## Search over strain along [001] under uniaxial stress for a target minimum direct gap in GeSnO4 (Cmmm)

The aim here is to find the strain along [001] under uniaxial stress at which the minimum direct gap of GeSnO4 (Cmmm) reaches 2.339 eV within 0.020 eV, using HSE06@PBE calculations in GPAW 26.7.0. The calculations start from structures that had already been relaxed with PBE. Runs are available at 0, +1, +2 and +3 % and at no other settings, which means the setting in question can only be one of these.

Starting at +3 %, the calculation gives 2.147 eV. The first run sat at one end of the available settings, and its value came out too low. That left settings on one side only, so the search moved to +1 %, which gave 2.292 eV.

A straight line through the last two runs reaches the target at about +0.4 %, so the nearest available setting, 0 %, is taken next and gives 2.368 eV. The search ended without a setting inside the tolerance. Between the neighbouring settings 0 % and +1 %, the results bracket 2.339 eV, yet both miss it by too much. The closest is 0 % with 2.368 eV, while linear interpolation places the target near +0.4 %.